The task is to find, among 12 oxygen vacancies, one with a defect formation energy of 2.87 eV, to within 0.20 eV. Each candidate is calculated separately with r2SCAN+D3(BJ) in VASP.

Previous calculations provide the maximum shift of a host atom of each candidate. They are listed in the table below.

| candidate | crystal structure | defect | max. shift of a host atom (Å) |
|---|---|---|---|
| BiClO | P4/nmm | O vacancy, cell of 23 atoms | 0.29 |
| HfO2 | CdI2 type | O vacancy, cell of 26 atoms | 0.05 |
| BaP2H4O4 | Ccce | O vacancy, cell of 43 atoms | 0.23 |
| BiC2O3 | C2/m | O vacancy (5-fold site), cell of 35 atoms | 0.24 |
| SbOF | Pnma | O vacancy, cell of 23 atoms | 0.33 |
| Nb2PdS3O3 | Cm | O vacancy (site 2 of 3), cell of 26 atoms | 0.31 |
| AgNO2 | Imm2 | O vacancy, cell of 31 atoms | 0.63 |
| ZrO2 | CdI2 type | O vacancy, cell of 26 atoms | 0.07 |
| MgSn3O4 | I4mm | O vacancy, cell of 31 atoms | 0.14 |
| ZnCdH4O4 | P2/m | O vacancy (1-fold site), cell of 29 atoms | 1.04 |
| CdSn5O6 | Pmm2 | O vacancy (site 4 of 4), cell of 23 atoms | 0.55 |
| Hg2SO4 | P2/c | O vacancy (site 1 of 2), cell of 27 atoms | 1.20 |

Within oxygen vacancies, the defect formation energy has mostly been lower where the maximum shift of a host atom is larger, according to earlier results. This rule, limited to oxygen vacancies, steers the choice of candidates. First calculated is the O vacancy in ZrO2, and the result is 7.22 eV. That is too high, so the next candidate has a larger maximum shift of a host atom: the O vacancy in ZnCdH4O4, with 1.04 Å. It gives 3.52 eV. The value is too high. A larger maximum shift of a host atom should help, so the O vacancy in Hg2SO4 (1.20 Å) is next. Its result is 2.58 eV. No crystal was found. Taken together, the computed values and the search rule indicate that the wanted maximum shift of a host atom lies between 1.04 Å and 1.20 Å. None of the candidates not yet computed falls there. Of the crystals computed, the O vacancy in Hg2SO4 came closest, with 2.58 eV.